Objective: the volume per atom at which MgO (CsCl type) has a band gap of 6.0 eV, to within 0.1 eV. Method: PBEsol as implemented in VASP 6.6.1. Calculations are available only at the following settings: 4.816, 5.557, 6.02, 6.207, 6.573, 7.303, 7.668, 8.033, 8.763, 9.027 and 9.132 Å³.

Starting at 9.132 Å³, the calculation returns 2.5 eV.
An extreme setting was tried first. Its result was too low, which leaves only the settings on one side of it. Of these, 8.033 Å³ is run next and gives 3.8 eV.
From a straight line through the last two runs, the target lies at about 6.17 Å³. The run at 6.207 Å³, the closest available setting, gives 6.2 eV.
The target lies between the results at 6.207 Å³ and 8.033 Å³. The intermediate setting 7.303 Å³ gives 4.9 eV.
The results at 6.207 Å³ and 7.303 Å³ bracket the target. A run at 6.573 Å³, between them, yields 6.0 eV.
This agrees with the target within the tolerance. The search ends after five runs.

The following table gives each run described above, in the order in which it was made.

```
volume per atom (Å³),band gap (eV)
9.132,2.5
8.033,3.8
6.207,6.2
7.303,4.9
6.573,6.0
```